Here I look among 12 crystals of space group P6_3/mmc for one with a density of 9.001 g/cm³ within 0.300 g/cm³, calculating each candidate in turn with PET-MAD-S 1.6 in UPET.

The table lists the mean atomic mass, which I already have for all candidates.

```
candidate  mean atomic mass (u)
NaSiPb                     86.1
Ti4AlN3                    32.6
Sc2Ga                      53.2
Li2MgGa                    27.0
InHgO2                     86.9
Hf2InC                    121.0
CaCuP                      44.9
CdCu2                      79.8
Ti3GeC2                    40.0
TiOs2                     142.8
VMoN2                      43.7
WMo2N3                     69.6
```

Earlier results for crystals of space group P6_3/mmc show that those with a higher mean atomic mass mostly have a higher density. I use this to choose the next candidate.

The first candidate is Hf2InC. Its density is 11.498 g/cm³. The result is above the target. Next I try InHgO2, whose mean atomic mass is lower (86.9 u), and obtain 9.163 g/cm³. With this I have found the crystal for the target of 9.001 g/cm³ after two runs.